I want to find which of 10 crystals that contain zirconium has a formation energy of -0.8147 eV/atom, within 0.0400 eV/atom. I calculate the formation energy for one candidate at a time with r2SCAN+SOC in the unnamed plane-wave code.

Earlier calculations give the following mean nearest-neighbour distances for the candidates:

| candidate | mean nearest-neighbour distance (Å) |
|---|---|
| ZrTa (Cmmm) | 2.9401 |
| ZrHf2N (Cmmm) | 2.2347 |
| Zr3NbC4 (Cmmm) | 2.3028 |
| Zr4Ti4ZnAg3 (I4mm) | 2.8375 |
| ZrB2 (P6/mmm) | 2.0688 |
| Zr2WSi2 (P4/mbm) | 2.5625 |
| ZrNbW2N2 (Amm2) | 2.0737 |
| ZrHf2C3 (I4/mmm) | 2.3159 |
| Zr3TaC4 (Cmmm) | 2.2945 |
| Zr3VC4 (Cmmm) | 2.2495 |

Earlier results for crystals that contain zirconium show that those with a larger mean nearest-neighbour distance mostly have a higher formation energy. I use this to choose the next candidate.

Starting with ZrB2, I get a formation energy of -1.0681 eV/atom.

Too low. I moved to ZrHf2N, whose mean nearest-neighbour distance is larger (2.2347 Å), and got -1.0457 eV/atom.

That falls short, so I went to a larger mean nearest-neighbour distance with ZrHf2C3 (2.3159 Å): -1.1132 eV/atom.

Against the rule of thumb, ZrHf2C3 took the result further from the target, which shows the mean nearest-neighbour distance is not all that matters. To bring the value up I chose Zr2WSi2, whose mean nearest-neighbour distance of 2.5625 Å is larger. Its result is -0.7759 eV/atom.

Close enough to -0.8147 eV/atom. This is the one.